**Biaxial strain in the (0001) plane needed to reach a target mean nearest-neighbour distance in WTeSe (P-6m2)**

The task is to find the biaxial strain in the (0001) plane at which WTeSe (P-6m2) has a mean nearest-neighbour distance of 2.6379 Å, to within 0.0009 Å. The calculations use PET-OMat-S+D3(BJ) in UPET. The runs were limited to 0, +1, +2 and +3 %, and any answer has to be chosen from among these settings.

At +2 %, the starting point, the result is 2.6444 Å. The value so far is too high. Since stretching a crystal usually moves its atoms apart, the next setting to try is 0 %, which gives 2.6326 Å. From the last two runs, a linear estimate places the target at roughly +0.9 %. The next run is at +1 %, the closest available setting, and yields 2.6383 Å. The value is within the tolerance, which completes the search after three runs.

The table below lists every run described above, in the order in which it was carried out.

```
strain (%)  mean nearest-neighbour distance (Å)
2                                        2.6444
0                                        2.6326
1                                        2.6383
```